## The lattice parameter c of H4CSN2 (Pmc2_1) as a function of pressure

The aim was to find the pressure at which the lattice parameter c of H4CSN2 (Pmc2_1) came to 6.5946 Å, within 0.0400 Å. The runs used r2SCAN+D3(BJ)-ATM in the unnamed plane-wave code. Only a fixed set of settings was available for the simulations: 0, 1, 2 and 4 GPa.

A first calculation at 0 GPa yielded 7.3568 Å. The value so far was too high. Since pressure usually shortens the lattice parameters, the next run used 2 GPa, which gave 6.9530 Å.

Drawing a straight line through the two latest results suggested about 3.8 GPa. The nearest setting, 4 GPa, gave 6.5810 Å. The value was within the tolerance of the target, which ended the search after three runs.